# Finding the strain along [11-20] under uniaxial stress that gives MgTiO3 (R-3) a chosen mean nearest-neighbour distance

The question here is at which strain along [11-20] under uniaxial stress the mean nearest-neighbour distance of MgTiO3 (R-3) reaches 1.925 Å, to within 0.001 Å. We answer it with rigid-ion Morse calculations in LAMMPS 22 Jul 2025. Any answer must be taken from the settings that can actually be run, which are -3, -2, -1 and 0 %.

A first calculation at 0 % yields 1.929 Å.

The value so far is too high. Since stretching a crystal usually moves its atoms apart, the next run moves to −1 %, which gives 1.923 Å. The search ends without a match. −1 % and 0 % are adjacent settings whose results bracket 1.925 Å, yet both fall outside the tolerance. −1 % comes closest, giving 1.923 Å. Interpolating linearly between them puts the target at roughly −0.7 %.